**The pressure needed for a set volume per atom of NaLiB2O4 (I-4)**

Search over pressure for NaLiB2O4 (I-4), target volume per atom 8.113 Å³ within 0.020 Å³, using PBE in VASP 6.6.1. Choice of setting is restricted to 0, 1.5, 3, 4.5 and 6 GPa.

Run 1, at 4.5 GPa, gives 7.891 Å³. So far the value is too low. It is known that pressure lowers the volume per atom, so the next run uses 1.5 GPa and gives 8.040 Å³.

A straight line through the last two runs reaches the target near 0.0 GPa. The nearest available setting is 0 GPa, which gives 8.121 Å³. This lies within tolerance. No further runs are needed.